# Search over biaxial strain in the (110) plane for a wanted density of C (diamond)

For C (diamond), the biaxial strain in the (110) plane was sought at which the density equals 3.314 g/cm³, within 0.020 g/cm³. The answer was obtained from LCBOP calculations in LAMMPS. Runs can only be carried out at the following settings: -3, -1.5, 0, +1.5 and +3 %.

At 0 %, the first run gave 3.521 g/cm³.

The run so far gave a value that is too high, and stretching a crystal usually lowers its density. This points towards +1.5 %, which was run next and gave 3.423 g/cm³.

From a straight line through the last two runs, the target is expected at about +3.2 %. The closest available setting is +3 %, and it gave 3.326 g/cm³.

With this result the target of 3.314 g/cm³ is reached within the tolerance, and the search was ended after three runs.